Which of 9 single layers has an ionisation energy of 7.13 eV, within 0.07 eV? The ionisation energy is calculated for one candidate at a time with PBE+D3 in VASP 6.6.1. The structures used here had first been relaxed with PBE+D3(BJ). Earlier calculations give the band gap of each candidate:

| candidate | band gap (eV) |
|---|---|
| AlCl3 | 5.53 |
| Bi2Te3 | 1.06 |
| MgZnBr4 | 3.52 |
| BiSb3Te4Se2 | 0.70 |
| LiInI2Br2 | 1.72 |
| InTe | 1.66 |
| GeSnSe4 | 0.24 |
| Li3AlGa2S6 | 2.77 |
| GaInSeS | 1.36 |

Among single layers, a larger band gap has mostly gone with a higher ionisation energy in earlier results, and the search uses this. Starting with AlCl3, we obtain an ionisation energy of 7.89 eV. Since the value exceeds the target, MgZnBr4 follows, with a smaller band gap of 3.52 eV. It yields 7.12 eV. With a value this close to the target of 7.13 eV, this crystal is the answer, found after two runs.